Here we look for a crystal among 10 point defects in crystals that contain niobium with a substitution energy of 5.1 eV, within 0.3 eV, calculating the substitution energy with PBEsol in the unnamed code candidate by candidate.

Here are the candidates together with their change in volume per atom, as found in earlier calculations.

\begin{tabular}{lrrr}
\hline
candidate & crystal structure & defect & change in volume (\%) \\
\hline
NbWSi3Ge & Pm & Sb-doped, cell of 24 atoms & 2.618 \\
LiNbO2 & P6\_3/mmc & Br-doped, cell of 32 atoms & 31.739 \\
Zr3Nb2Ga3 & P6\_3/mcm & Cd-doped, cell of 32 atoms & 0.799 \\
Li4TiNb3 & R-3m & Mn-doped, −1\% biaxial strain in the (111) plane, cell of 32 atoms & -0.091 \\
TaNb2SiC4 & P3m1 & N-doped, cell of 32 atoms & -0.503 \\
Nb3Pt & Pm-3n & Cu-doped, cell of 32 atoms & -0.443 \\
Ca2Nb2O7 & Fd-3m & Sn-doped, cell of 44 atoms & 0.186 \\
Ta3Nb5N8 & Pm & Zr-doped, cell of 32 atoms & 0.666 \\
Ba2LaNbO6 & C2/m & P-doped, cell of 40 atoms & 3.201 \\
TiNb2N3 & Cmcm & Bi-doped, cell of 24 atoms & 4.939 \\
\hline
\end{tabular}

For point defects in crystals that contain niobium, earlier results point to a simple pattern: the change in volume per atom and the substitution energy tend to rise together. A larger change in volume per atom mostly means a higher substitution energy, and the choice follows from that.

The first candidate is Mn-doped Li4TiNb3, and its substitution energy comes out as −2.1 eV. Too low. Moving to a larger change in volume per atom, the next choice is Br-doped LiNbO2 (31.739 %), which yields 6.0 eV. To bring the value down, a crystal with a smaller change in volume per atom is needed. Bi-doped TiNb2N3, with a change in volume per atom of 4.939 %, gives 7.8 eV. This does not follow the rule of thumb: Bi-doped TiNb2N3 moves away from the target. Other factors besides the change in volume per atom play a part, so more candidates are tried. To bring the value down, a crystal with a smaller change in volume per atom is needed. Sn-doped Ca2Nb2O7, with a change in volume per atom of 0.186 %, gives 4.9 eV. That matches 5.1 eV within the tolerance, so this crystal is the one sought, found after four runs.